**The band gap of crystals that contain sulfur and the search for a wanted value**

The target is a band gap of 2.60 eV, with a tolerance of 0.20 eV, and the candidates are 10 crystals that contain sulfur. Their band gap is calculated one by one with PBEsol in ABINIT 10.8.3. Earlier calculations provide the mean nearest-neighbour distance of each candidate, and the table below summarises them.

\begin{tabular}{lr}
\hline
candidate & mean nearest-neighbour distance (Å) \\
\hline
Na2SO4 (Cmcm) & 1.73 \\
IrS2 (Pa-3) & 2.34 \\
Y3BiS2O4 (Amm2) & 2.39 \\
YS (rock salt) & 2.73 \\
BaSO3 (P2\_1/m) & 1.79 \\
Au6AsPS6 (R3) & 2.27 \\
Zr2HfS6 (P-3m1) & 2.53 \\
Be2CdS3 (I-4m2) & 2.18 \\
AlCuS2 (P6\_3/mmc) & 2.19 \\
HfS (NiAs type) & 2.59 \\
\hline
\end{tabular}

Earlier results for crystals that contain sulfur indicate that a larger mean nearest-neighbour distance mostly goes together with a smaller band gap. The choice of candidates was based on this.

The first candidate is IrS2, and its band gap comes out as 0.00 eV. As this is below the target, the next candidate is BaSO3, whose mean nearest-neighbour distance of 1.79 Å is smaller. Its calculation yields 4.27 eV. This is too high, so a crystal with a larger mean nearest-neighbour distance is tried next: Be2CdS3, whose mean nearest-neighbour distance is 2.18 Å. It gives 2.61 eV. At 2.61 eV, Be2CdS3 falls within the tolerance, and it is taken as the answer. In all, three runs were needed.